We determine the share of Si replaced by Sn at which the mean nearest-neighbour distance of Si3Ge5 (P-43m) reaches 2.52 Å to within 0.01 Å, using PBE calculations performed with VASP. The set of settings at which runs were possible comprises 0, 33.3, 66.7 and 100 % and no others.

An initial calculation at 100 % yields 2.60 Å. A result that is too high at the outermost setting leaves only one direction open. The subsequent run therefore used 66.7 %, for which the value was 2.53 Å. With this result inside the tolerance, the search is complete after two runs in total.